**Tuning the volume per atom of Si4GeSn (Imm2) by biaxial strain in the (001) plane**

The question is at what biaxial strain in the (001) plane the volume per atom of Si4GeSn (Imm2) reaches 22.51 Å³, to within 0.03 Å³. It is answered by calculations with PBEsol in SIESTA. For reference, the available settings are -2.25, -1.5, -0.75 and 0 %, and no others.

The first run, at 0 %, gives 22.90 Å³. Current result too high. Physically, stretching a crystal usually gives it more volume. That points towards -0.75 %, which returns 22.69 Å³. On a straight line through the last two results, the target would lie at about -1.39 %. The nearest setting to hand is -1.5 %. It gives 22.49 Å³. That is near enough to 22.51 Å³. Search finished after three runs.